## A volume per atom target and a screen of crystals that contain phosphorus

Among 10 crystals that contain phosphorus, which one reaches a volume per atom of 26.203 Å³, within 0.500 Å³? Candidates are calculated one by one with PBEsol+D3(BJ) in SIESTA.

The mean atomic mass is already known for every candidate, as listed below.

```
candidate         mean atomic mass (u)
AlIn5P6 (P3m1)                   65.58
Zn2PBr (P3m1)                    60.41
AlGaInP3 (Cm)                    50.74
AlGaIn4As5P (Cm)                 80.13
In7As3P4 (Cm)                    82.31
Al2PN (P3m1)                     24.74
KMgP (P4/nmm)                    31.46
In5As2P3 (I-4m2)                 81.69
Mg2SiPbP4 (I-4)                  50.97
PH13C16O2 (P-1)                   8.38
```

The choice is guided by a trend seen in earlier results for crystals that contain phosphorus: a higher mean atomic mass mostly goes with a larger volume per atom. I began with PH13C16O2 and got a volume per atom of 9.022 Å³. The value falls short, so the choice falls on In7As3P4, which has a higher mean atomic mass of 82.31 u. It gives 26.163 Å³. Close enough: this is the crystal that was wanted.